**Biaxial strain in the (001) plane as a control parameter for the volume per atom of Ba2HfRuO6 (P4/mmm)**

It is to be determined at which biaxial strain in the (001) plane the volume per atom of Ba2HfRuO6 (P4/mmm) reaches 13.900 Å³, within 0.030 Å³. This is answered by calculations with SevenNet-0 in SevenNet 0.13.0. Runs are possible at the following settings only: -1.6, -0.8, 0, +0.8 and +1.6 %.

The first run is made at 0 % and gives 14.193 Å³.

The next setting is -0.8 %, since the value so far is too high and stretching a crystal usually gives it more volume. The run with -0.8 % returns 14.053 Å³.

The last two runs are joined by a straight line, which meets the target at roughly -1.67 %. A run at -1.6 %, the nearest available setting, yields 13.918 Å³.

This is within the tolerance around the target of 13.900 Å³, and the search is ended after three runs.